The question is at which strain along [010] under uniaxial stress the mean nearest-neighbour distance of Ta3VN4O4 (Cm) reaches 1.9160 Å, within 0.0010 Å. Calculations with RPBE in SIESTA 5.4.2 answer it. The set of accessible settings is limited to -3, -1.5, 0, +1.5 and +3 %.

Run 1: 0 %. Result: 1.9071 Å. The current value is too low. It is known that stretching a crystal usually moves its atoms apart. The next setting is chosen on that basis. The run uses +3 %. It gives 1.9155 Å. The setting +3 % gives 1.9155 Å. The target is met after two runs.